Finding the pressure that gives Mn5FeSn2 (Amm2) a chosen maximum atomic spin moment

The question here is at which pressure the maximum atomic spin moment of Mn5FeSn2 (Amm2) reaches 2.069 μB, within 0.020 μB. I answered it with r2SCAN calculations in VASP. Before these calculations, all structures were relaxed with PBEsol. Runs are possible only at the following settings: 0, 5, 10 and 15 GPa.

The first run, at 0 GPa, gives 2.761 μB.

A value above the target at the end of the range leaves only one direction open. The run with 10 GPa comes next and gives 2.065 μB.

The result matches 2.069 μB within the tolerance. So the search stops after two runs.

Interpolation between the runs suggests that 2.069 μB is reached exactly at about 9.94 GPa.